Calculations with PET-OMat-S, performed in UPET, are used to determine the pressure at which YAlO3 (R-3) attains a density of 4.948 g/cm³, to within 0.010 g/cm³. The set of settings at which calculations were possible is limited to 0, 2, 4 and 8 GPa.

The starting point is 0 GPa, for which the calculation returns 4.730 g/cm³. The search has so far produced a value that is too low. As pressure raises the density, the next run is made at 2 GPa, which returns 4.785 g/cm³. On a linear estimate from the last two points, the target should be reached at roughly 7.9 GPa. At 8 GPa, the nearest setting available, the calculation gives 4.941 g/cm³. Since this agrees with the target of 4.948 g/cm³ to within the tolerance, the search concludes after three runs.